The question addressed here is which strain along [100] under uniaxial stress gives Si13Ge3 (Cm) a volume per atom of 22.26 Å³, to within 0.02 Å³. Runs are carried out with GFN1-xTB in tblite 0.8.0. Runs may be carried out at -2, -1, 0, +1 and +2 %, and at no other settings.

A first calculation at 0 % returns 22.37 Å³.

It is known that stretching a crystal usually gives it more volume. With the present value too high, the search therefore moves to −1 %, which returns 22.25 Å³. This falls within tolerance, so the search is complete after two runs.